Selecting from crystals that contain aluminium by Debye temperature

Of 13 crystals that contain aluminium, which reaches a Debye temperature of 387 K (tolerance 7 K)? Each candidate is calculated in turn with PET-OMat-S in UPET 0.3.1.

Candidates and their volume per atom from prior calculations:

\begin{tabular}{lr}
\hline
candidate & volume per atom (Å³) \\
\hline
AlGa2As2N (I-4m2) & 19.07 \\
Al2Ga4As3P3 (Pm) & 22.23 \\
AlIn5As6 (Pmm2) & 28.51 \\
Al3Ga2As2P3 (R3m) & 21.94 \\
AlGaS3 (Cc) & 22.67 \\
Al4NiIrRu2 (R-3m) & 13.18 \\
TiTaAlCo (Pmmm) & 14.90 \\
Al2GaInSb4 (Cm) & 31.64 \\
Al7Ag (R-3m) & 16.57 \\
ThAl4Co (Cmcm) & 18.11 \\
Al5In3Au4 (P-42m) & 20.67 \\
AlGaBiP (Pmm2) & 26.62 \\
HfAl (P4/mmm) & 18.80 \\
\hline
\end{tabular}

Among crystals that contain aluminium, those with a larger volume per atom have mostly had a lower Debye temperature in earlier results. The choice follows this trend. The first candidate, AlGaBiP, gives 268 K. Since the value is below the target, AlGa2As2N follows, with its smaller volume per atom of 19.07 Å³. It gives 385 K. This crystal is the one sought. Search complete.